### Selection of crystals of space group P6_3/mmc by band gap

This search looked among 10 crystals of space group P6_3/mmc for one with a band gap of 1.343 eV, within 0.060 eV. Candidates were calculated one after another using r2SCAN in GPAW. All crystal structures came from an earlier relaxation with PBE. The mean atomic mass was available for all candidates before the search and is shown in the following table.

| candidate | mean atomic mass (u) |
|---|---|
| K3Sb | 59.8 |
| LiCuPb | 92.6 |
| Zn4GaInO7 | 42.9 |
| Li3As | 23.9 |
| Hf2S | 129.7 |
| HfC | 95.3 |
| PbTe | 167.4 |
| Rb3Bi | 116.3 |
| K3As | 48.1 |
| Na2S | 26.0 |

In earlier results for crystals of space group P6_3/mmc, those with a higher mean atomic mass mostly had a smaller band gap, and this trend guided the search.

First, Hf2S was calculated, giving 0.000 eV. The value fell short of the target, so the search moved to a lower mean atomic mass, taking K3As (48.1 u). It gave 0.460 eV. This was too low, so a crystal with a lower mean atomic mass came next: Na2S, with a mean atomic mass of 26.0 u. It gave 2.375 eV. A straight line through the last two results put the target at a mean atomic mass of about 37.9 u. Of the crystals left, Zn4GaInO7 came nearest (42.9 u), and it gave 1.382 eV. The value was within the tolerance, so this crystal was taken as the result of the search.